# Picking from crystals with the rock-salt structure by shear modulus

The question now is which of 8 crystals with the rock-salt structure has a shear modulus of 34.3 GPa, to within 2.0 GPa. I calculate the shear modulus with MACE-MPA-0+D3(BJ) in MACE 0.3.16, one candidate at a time. The table below lists the mean nearest-neighbour distance of every candidate, taken from earlier calculations.

| candidate | mean nearest-neighbour distance (Å) |
|---|---|
| BaO | 2.7716 |
| ZnO | 2.1510 |
| MgTe | 2.9391 |
| CdS | 2.7166 |
| RbF | 2.8196 |
| MgS | 2.5709 |
| BaSe | 3.3002 |
| CaO | 2.3926 |

Among crystals with the rock-salt structure, a larger mean nearest-neighbour distance has mostly gone with a lower shear modulus in earlier results, so I let that steer the search. The first candidate is ZnO. It gives 73.4 GPa. The result is too high. The next candidate should have a larger mean nearest-neighbour distance, so I take CdS, with 2.7166 Å, and obtain 34.4 GPa. That is within the tolerance, so this is the crystal I was looking for.